For TaSi2 (I4/mmm), the goal is a surface energy of 2.256 J/m² within 0.007 J/m², and PBEsol calculations in VASP 6.6.1 are used to find the thickness of a film with (001) faces that achieves it. Because the runs could be performed only at 4.1, 8.2, 12.2 and 16.3 Å, the search for the wanted value is restricted to these settings.

The search opens with a run at 8.2 Å, which gives 2.173 J/m². This is too low, and a single run does not show which way to go, so a second run is made at 4.1 Å. It gives 2.257 J/m². The result falls within the tolerance, which ends the search after two runs.